For V3Mn (Cmmm), which strain along [001] under uniaxial stress gives a mean nearest-neighbour distance of 2.4690 Å, to within 0.0010 Å? Calculations with PBE, run in CP2K 2026.2, will tell us. Calculations are possible at -1.2, 0, +1.2 and +2.4 %, but not at any setting in between.

A first run at +1.2 % yields 2.4765 Å.
The value so far is too high. Since stretching a crystal usually moves its atoms apart, the next setting should be 0 %, which gives 2.4696 Å.
That is within the tolerance, so the search finishes after two runs.